Among 14 crystals that contain magnesium, we look for one whose formation energy equals -2.395 eV/atom within 0.090 eV/atom. VASP 6.6.1 calculates the formation energy at the r2SCAN+D3(BJ) level for one candidate at a time. The table below lists the mean nearest-neighbour distance of each candidate from earlier calculations.

```
candidate   structure  mean nearest-neighbour distance (Å)
MgSnO2         P4/nmm                               2.0433
MgZrO3           P4mm                               2.0087
MgZnO2           P3m1                               1.9639
La3Mg      Cu3Au type                               3.5972
MgGeO3           Pnma                               1.9151
MgZnI4           P2/m                               2.8649
Mg6TeSe5         P31m                               2.5731
MgSnN2           P3m1                               2.0415
Li2MgCuF6      P4/mmm                               2.0872
Mg2SbS2      P6_3/mmc                               2.5457
Mg2ZnAs2         P3m1                               2.5919
CaMg2Bi2        P-3m1                               2.9842
MgCl2            R-3m                               2.4905
Mg3TeSe2       Cmc2_1                               2.5969
```

Earlier results show a trend within crystals that contain magnesium. A larger mean nearest-neighbour distance mostly comes with a higher formation energy, which points to the next candidate.

The first calculation, for MgZnI4, returns a formation energy of -1.136 eV/atom.

The result exceeds the target. We move to a smaller mean nearest-neighbour distance and take MgSnO2 (2.0433 Å), which yields -2.016 eV/atom.

Above target. Next comes MgGeO3, with a smaller mean nearest-neighbour distance (1.9151 Å), and the result is -2.364 eV/atom.

This crystal satisfies the target of -2.395 eV/atom within the tolerance, and the search closes after three runs.